## Finding the thickness of a hydrogen-capped film with (11-20) faces that gives Si3Ge (R3m) a target minimum direct gap

The goal is a minimum direct gap of 1.62 eV, within 0.03 eV, for Si3Ge (R3m), and the setting we vary is the thickness of a hydrogen-capped film with (11-20) faces. All runs use PBE in CP2K 2026.2. Before these calculations, all structures were relaxed with PBEsol. Only the settings 5.8, 7.8, 9.7 and 11.6 Å are available for runs, so the search is limited to these.

Starting from 7.8 Å, the result is 1.33 eV.

This is too low, and a single run does not tell us which way to go, so a second run is made at 11.6 Å. It gives 1.07 eV.

The value changed in the wrong direction, so we go to the other side, to 5.8 Å, and get 1.62 eV.

This lies within the tolerance of the target, so the search ends here, after three runs.

Here is the full list of runs from this page, kept in the order we ran them.

```json
[
  {"thickness (Å)": 7.8, "minimum direct gap (eV)": 1.33},
  {"thickness (Å)": 11.6, "minimum direct gap (eV)": 1.07},
  {"thickness (Å)": 5.8, "minimum direct gap (eV)": 1.62}
]
```